Which thickness of a film with (10-10) faces brings the mean nearest-neighbour distance of ZrRuAs (P-62m) to 2.599 Å, within 0.001 Å, was established by successive PET-OMat-S calculations with UPET 0.3.1. Only the settings 5.7, 11.4, 17 and 22.7 Å can be examined, as the runs are restricted to these values.

At 5.7 Å, the initial run yields 2.577 Å. With the first run placed at one end of the range of settings and its result too low, the remaining candidates all lay on one side, and the following run, at 11.4 Å, gave 2.590 Å. The last step went in the right direction but not far enough, so the next calculation is made further on, at 17 Å. It gives 2.599 Å. After three runs, the setting 17 Å gives 2.599 Å, which satisfies the target.